**Mean nearest-neighbour distance of MgP4 (P2_1/c) as a function of share of P replaced by As**

At what share of P replaced by As does the mean nearest-neighbour distance of MgP4 (P2_1/c) come to 2.3505 Å, to within 0.0100 Å? I looked for it with HSE06, run in VASP. The settings available to me are 0, 12.5, 50, 75 and 100 %, and nothing in between.

The first run, at 12.5 %, gives 2.2736 Å. This is too low. I needed a second point to see the direction. At 0 % I get 2.2609 Å. From the last two runs, a linear estimate gives about 88 %. The closest available choice is 100 %. The result there is 2.4738 Å. Drawing a straight line through the last two points puts the target near 42 %. The nearest setting I can use is 50 %. It gives 2.3519 Å. That is close enough to the target of 2.3505 Å, and I stopped there.